This section finds the biaxial strain in the (010) plane at which ZrTi2Pb3O9 (Pmm2) has a density of 7.78 g/cm³, within 0.02 g/cm³. The runs use vdW-DF-C09 in SIESTA 5.4.2. The available runs are limited to 0, +1, +2 and +3 %.

A first run is made at +3 %. The result is 7.68 g/cm³.

The result so far is too low. Since stretching a crystal usually lowers its density, the next setting is +2 %. It gives 7.78 g/cm³.

That is within the tolerance, so no further run is needed.